Finding the strain along [100] under uniaxial stress that gives Ta2Nb2AsP3 (Pmm2) a chosen mean nearest-neighbour distance

The strain along [100] under uniaxial stress is varied for Ta2Nb2AsP3 (Pmm2). The aim is a mean nearest-neighbour distance of 2.5591 Å, with a tolerance of 0.0008 Å. UPET computes each run with PET-OMat-S. Only the following settings can be computed: -2.4, -1.2, 0, +1.2 and +2.4 %.

The first run is at 0 %. It gives 2.5511 Å. The value so far is too low. We know that stretching a crystal usually moves its atoms apart. The next setting is therefore +2.4 %. It gives 2.5588 Å. This is close enough. The search is complete after two runs.